### Finding the pressure at which ZrSiC2 (R3m) reaches a target lattice parameter c

At which pressure does the lattice parameter c of ZrSiC2 (R3m) reach 16.80 Å, within 0.03 Å? This section answers the question with PBEsol calculations in GPAW. Calculations are available only at 0, 5, 10 and 20 GPa.

At 0 GPa, the starting point, the value is 16.86 Å.

So far the value is too high. It is known that pressure usually shortens the lattice parameters. The next run accordingly used 10 GPa and obtained 16.62 Å.

With the target bracketed by 0 GPa and 10 GPa, the next calculation uses 5 GPa, yielding 16.73 Å.

The neighbouring settings 0 GPa and 5 GPa give results on either side of 16.80 Å, both outside the tolerance. No setting in the search satisfies it. The best available is 0 GPa, with 16.86 Å, while a linear estimate puts the target at about 2.3 GPa.